We want the minimum direct gap of ZnSnO3 (R3c) to be 1.125 eV, within 0.010 eV. The question is which biaxial strain in the (11-20) plane gives this. Calculations with PBEsol in VASP answer it. The runs can be done at -0.75, 0, +0.75 and +1.5 %. No other settings are possible.

First, a run at +1.5 %. This gives 1.040 eV.

Step 2. The value from the first run is too low. That run used an end setting, so all remaining settings lie on one side of it. We take +0.75 % next. The result is 1.122 eV.

That is within the tolerance, and no further run is needed.